The question addressed was at what pressure the band gap of Ba3ZnP2O (P4/mmm) would be 0.35 eV, with a tolerance of 0.01 eV. It was answered by a series of PBEsol+U calculations in Quantum ESPRESSO 7.5. These calculations were performed on structures relaxed in advance with HSE06. No settings other than 0, 1.5, 3 and 4.5 GPa could be used for the runs.

The first run, at 0 GPa, gave 0.42 eV. Because the opening run sat at an extreme of the range and its result exceeded the target, the search continued from the one side left open. Setting 3 GPa was tried next and yielded 0.27 eV. The last two results, joined by a straight line, pointed to roughly 1.4 GPa. Since 1.5 GPa was the nearest available setting, the run was made there, giving 0.35 eV. This value satisfied the tolerance set for the target, and the search finished after three runs in total.